We look for the strain along [010] under uniaxial stress at which AlGa5N6 (Cm) has a band gap of 3.27 eV, within 0.01 eV. The runs use HSE06@PBE in GPAW 26.7.0. Before these calculations, the structures were relaxed with PBE. Only the following settings are available for calculation: -3.6, -2.4, -1.2 and 0 %.

The search begins at 0 %, where the value is 3.31 eV.

The first run, made at the end of the available range, gave too high a value. This leaves the settings on one side only. Of these, -2.4 % is next, and it yields 3.27 eV.

The result lies within the tolerance, and the search stops here, after two runs.